The task is to find the biaxial strain in the (11-20) plane at which GaP (R-3m) has a mean nearest-neighbour distance of 2.2829 Å, to within 0.0010 Å. The calculations use PBEsol in the unnamed plane-wave code. The data set covers the settings -1, -0.5, 0, +0.5 and +1 % and no others.

The first run, at +1 %, gives 2.2964 Å. Because stretching a crystal usually moves its atoms apart, a result that is too high tells us which side to search on. The next run uses 0 % and gives 2.2872 Å. Drawing a straight line through the last two points gives about -0.47 % for the target. The nearest setting we can use is -0.5 %. It gives 2.2802 Å. For this case no setting is good enough. The target of 2.2829 Å lies between the results for -0.5 % and 0 %, neighbours in the list of settings, and both miss it by more than the tolerance. -0.5 % comes closest, at 2.2802 Å, and a straight line through the two results meets the target at about -0.31 %.